## Searching crystals that contain aluminium for a wanted band gap

Our aim was to find a candidate among 11 crystals that contain aluminium with a band gap within 0.2 eV of 4.4 eV. The calculations were done one crystal at a time in Quantum ESPRESSO with revPBE. For the crystal structures we relied on a previous relaxation done with PBEsol. To guide the search, the table shows the known mean atomic mass of each candidate.

```
candidate,structure,mean atomic mass (u)
YAlS3,Imma,42
Ta3AlNi8,R3m,87
Al4GaBi3O12,R3,50
AlHO2,Pnma,15
YAlO3,Imma,33
Y2Al3N5,R-3m,33
AlGaInAs2P,Pm,65
AlInCu2O4,P2/m,42
AlGa5Sb3As3,R3,80
Nb3Al,Pm-3n,76
BaAlBO3F2,P-62c,33
```

To pick candidates, we used a trend from earlier results for crystals that contain aluminium. There, a higher mean atomic mass mostly comes with a smaller band gap. For AlHO2, our first candidate, we get a band gap of 6.2 eV. This is too high, so next we tried a crystal with a higher mean atomic mass: YAlO3, whose mean atomic mass is 33 u. It gives 4.5 eV. This crystal fits the target of 4.4 eV, and the search ends after two runs.